Among 13 films that contain boron, we search for one with a minimum direct gap of 1.1 eV, within 0.1 eV, calculating each candidate in turn with LDA in VASP.

Each candidate's mean nearest-neighbour distance comes from earlier calculations and appears in the table below.

```
candidate,crystal structure,film,mean nearest-neighbour distance (Å)
LiBSe2(11-20),P3m1,7.0 Å,2.065
InBAs2(11-20),R3m,7.5 Å,2.176
Al3BAs4(11-20),R3m,9.6 Å,2.277
BN(110),zinc blende,9.0 Å,1.511
Ga3B2N5(110),–,"8 Å, B at the surface",1.699
GaBP2(11-20),R3m,3.5 Å,1.964
B3PN2(100),Imm2,6.9 Å,1.587
B2PN(11-20),R3m,5.8 Å,1.563
GaB2AsN2(010),Cm,7.5 Å,1.668
B3SbAs2(100),Imm2,6.9 Å,2.050
InBP2(11-20),R3m,3.6 Å,2.022
B3SbAsP(11-20),P3m1,3.4 Å,1.944
BP(110),zinc blende,6.4 Å,1.897
```

In earlier results for films that contain boron, candidates whose mean nearest-neighbour distance is larger mostly have a minimum direct gap that is smaller. This guides which one the search tries.

First up is BN(110), yielding 2.6 eV.

To bring the value down, we try InBAs2(11-20), with a mean nearest-neighbour distance of 2.176 Å, which is larger. It returns 0.6 eV.

On a straight line, the target sits at a mean nearest-neighbour distance around 2.010 Å. We pick InBP2(11-20), whose mean nearest-neighbour distance of 2.022 Å comes closest, and obtain 1.2 eV.

This is the crystal the search is after, found after three runs.